The task was to find the share of O replaced by S that brought the electronic permittivity of NaO (P-62m) to 2.465, within 0.070. Each run was a PBEsol calculation done in VASP 6.6.1. We could only run calculations at 0, 16.7, 66.7 and 100 %, so we limited the search to these settings.

The first run, at 66.7 %, gave 3.719. Too high. One run did not tell us the direction, so we made a second one at 16.7 % and got 2.838. We had moved the right way but not far enough. The next run, further on at 0 %, gave 2.506. This was within the tolerance, so the search stopped here.